Biaxial strain in its plane at which ZrTiSn2S8 (single layer) attains the wanted band gap

For ZrTiSn2S8 (single layer), the biaxial strain in its plane giving a band gap of 0.31 eV within 0.01 eV is located with PBE calculations in VASP. The settings available for runs are limited to 0, +1, +2 and +4 %.

The calculation at 0 % yields 0.17 eV. The opening run at the outermost setting gave too low a value. The search was accordingly continued on the only side left, with +2 %, for which 0.29 eV was obtained.

The last step went the right way but not far enough, so +4 % is tried next. It gives 0.31 eV. This is within the tolerance, and the search ends.